At what biaxial strain in its plane does the band gap of Sb4Se3S3 (single layer) reach 0.95 eV, within 0.01 eV? Calculations with PBE in VASP were used to find out. Calculations are available only at the following settings: -1, 0, +1 and +2 %.

The first run, at 0 %, gives 1.00 eV. Too high so far, and one point is not enough to choose a direction. The second run, at −1 %, gives 1.03 eV. From the last two runs, a linear estimate places the target at about +1.7 %. At +2 %, the closest available setting, the result is 0.88 eV. A straight-line estimate through the last two runs lands at about +0.6 %. Since +1 % is the nearest available setting, that was run next, giving 0.95 eV. That is close enough to the target of 0.95 eV, and the search ends.

For reference, here are the runs from this entry in the order in which they were done.

| strain (%) | band gap (eV) |
|---|---|
| 0 | 1.00 |
| −1 | 1.03 |
| 2 | 0.88 |
| 1 | 0.95 |